We search 13 crystals that contain phosphorus for a band gap of 0.955 eV, allowing 0.050 eV. The candidates are calculated one after another with PBE+D3(BJ), using ABINIT. The mean nearest-neighbour distance of the candidates, from earlier calculations, is as follows.

| candidate | structure | mean nearest-neighbour distance (Å) |
|---|---|---|
| B4PN3 | P-6m2 | 1.5705 |
| In2PN | P-6m2 | 2.3308 |
| In2PN | P-4m2 | 2.3062 |
| InP | zinc blende | 2.5526 |
| Hg2PI | R3m | 2.6140 |
| Ga2PN | P-6m2 | 2.1146 |
| P5Br2 | R-3m | 2.4832 |
| Ga4PN3 | P-6m2 | 1.9807 |
| BP | zinc blende | 1.9520 |
| AlB3PN3 | Pmm2 | 1.5487 |
| In2SbP | P-4m2 | 2.6523 |
| AlB2PN2 | P-6m2 | 1.7266 |
| AlPN2 | P-6m2 | 1.8169 |

Earlier results for crystals that contain phosphorus show that those with a larger mean nearest-neighbour distance mostly have a smaller band gap. This guides the choice. The search starts with Hg2PI, which gives 0.000 eV. Too low. A smaller mean nearest-neighbour distance should help, so the next candidate is BP (zinc blende), with a mean nearest-neighbour distance of 1.9520 Å. It gives 1.210 eV. The linear estimate from the last two results is a mean nearest-neighbour distance of about 2.0915 Å. Of the crystals left, Ga2PN, at 2.1146 Å, is nearest, and it gives 0.000 eV. A straight line through the last two results puts the target at a mean nearest-neighbour distance of about 1.9863 Å. Among the remaining candidates, Ga4PN3 comes nearest, with 1.9807 Å, and gives 0.204 eV. To summarize the outcome: the wanted crystal should have a mean nearest-neighbour distance between 1.9520 Å and 1.9807 Å, judging by the results and by the rule used throughout. None of the untried candidates lies there, so the search stops without a match. For reference, the closest value is 1.210 eV, found for BP (zinc blende).